Step by step: screening crystals of space group C2/m for their formation energy

We want to find, among 10 crystals of space group C2/m, a crystal with a formation energy of -0.164 eV/atom, allowing 0.030 eV/atom either way. The formation energy is calculated for one candidate after another with PBE+D3(BJ) in VASP. We already have the mean atomic mass for all the candidates, as listed here.

| candidate | mean atomic mass (u) |
|---|---|
| Nb2SnS6 | 55.21 |
| As2Te3 | 106.53 |
| GaCuI2Br2 | 91.15 |
| Sb4TeSeO4 | 75.76 |
| SbAsTe2S | 96.79 |
| NbSnS4 | 56.64 |
| GeSn2Se6 | 87.10 |
| Sb2Te2S | 106.16 |
| ZrHfSe4 | 97.60 |
| CuSbCl4 | 54.52 |

A useful pattern from earlier results: among crystals of space group C2/m, a higher mean atomic mass mostly comes with a higher formation energy. We will use this as a guide.

We start with GaCuI2Br2. The calculation gives -0.629 eV/atom. To bring the value up toward the target, we try As2Te3, with a higher mean atomic mass of 106.53 u. The result is -0.013 eV/atom. If the mean atomic mass and the result were linked by a straight line, the target would sit at about 102.76 u. We choose Sb2Te2S, whose mean atomic mass of 106.16 u is closest, and get -0.179 eV/atom. We are now close enough to the target of -0.164 eV/atom, and this crystal is the one we wanted.